Out of 12 crystals of three elements, one with a volume per atom of 12.2 Å³ is wanted, within 0.6 Å³. The volume per atom of each candidate is calculated separately, with PBE in VASP. The known mean atomic mass of all candidates is listed below.

```
candidate	mean atomic mass (u)
Ga4Sb3P (Pm)	84
SrPtB4 (P4/mmm)	54
AlBiO4 (F-43m)	50
Mg3Cd2Te5 (R3m)	94
RbRuB2 (P4/mmm)	52
Zn4BeO (P4/mmm)	48
Sc2Ga4S (P-4m2)	57
ZrGa2S2 (P4/mmm)	59
GaIn3As4 (P1)	89
Mg3ZrN3 (Pm-3m)	29
Hf3SnS4 (Im-3m)	98
TaTlO2 (P6/mmm)	104
```

Since earlier results for crystals of three elements mostly pair a higher mean atomic mass with a larger volume per atom, the mean atomic mass of each candidate serves as a guide to its volume per atom.

Starting with RbRuB2, the calculated volume per atom is 14.5 Å³. Since the value is too high, the next choice is AlBiO4, with a lower mean atomic mass of 50 u. The result is 12.0 Å³. The result lies within the tolerance, which makes this the crystal the search set out to find.